# Which biaxial strain in the (010) plane gives Cs3Rb2KBr3Cl3 (Cmm2) the wanted mean nearest-neighbour distance

Goal: find the biaxial strain in the (010) plane at which the mean nearest-neighbour distance of Cs3Rb2KBr3Cl3 (Cmm2) reaches 3.5454 Å, within 0.0010 Å. Calculations with PBE in VASP 6.6.1 are used to answer this. We can run at 0, +1.2, +2.4 and +3.6 %, with nothing in between.

First run at 0 %: 3.5499 Å.

With the starting run at the edge of the range and its value too high, all remaining candidates lie on one side. Result for +1.2 %: 3.5447 Å.

This meets the tolerance. Search finished.